We searched 9 crystals of space group Imm2 for a bulk modulus of 96.27 GPa (within 4.00 GPa). The bulk modulus of each candidate was computed in turn with MACE-MPA-0+D3(BJ) in MACE. Each candidate's formation energy is already available from earlier calculations, and we list these values here.

```json
[
  {"candidate": "Al2SeS2", "formation energy (eV/atom)": -1.0241},
  {"candidate": "Mg2Zn3O5", "formation energy (eV/atom)": -2.0749},
  {"candidate": "Al2InSbAs2", "formation energy (eV/atom)": -0.2245},
  {"candidate": "Al2GaSbAs2", "formation energy (eV/atom)": -0.2841},
  {"candidate": "MgAl2Ga2CdO8", "formation energy (eV/atom)": -2.5000},
  {"candidate": "Al4GaP5", "formation energy (eV/atom)": -0.5477},
  {"candidate": "YScInN3", "formation energy (eV/atom)": -1.2539},
  {"candidate": "In2BP3", "formation energy (eV/atom)": -0.0176},
  {"candidate": "Zn3Be2O5", "formation energy (eV/atom)": -2.0203}
]
```

For crystals of space group Imm2, earlier results indicate that the bulk modulus is mostly lower where the formation energy is higher. We rely on this when choosing candidates.

For Al2GaSbAs2, the first candidate, we obtain 72.59 GPa. The result falls short of the target, which points to a lower formation energy. We therefore take Al4GaP5 (-0.5477 eV/atom) and obtain 98.15 GPa. The result falls within the tolerance, so this is the crystal the search was after.